Which biaxial strain in the (100) plane gives LuScTa2O8 (P2) a volume per atom of 12.21 Å³, within 0.01 Å³? Each run is an r2SCAN calculation in VASP 6.6.1. Calculations can be done at -0.75, 0, +0.75 and +1.5 % only.

Run 1 at 0 % yields 12.12 Å³. The value so far is too low. Since stretching a crystal usually gives it more volume, the next setting is +1.5 %, which gives 12.29 Å³. A straight line through the last two runs reaches the target at about +0.79 %. Nearest available setting: +0.75 %, giving 12.21 Å³. This meets the target within the tolerance, and no further runs are needed.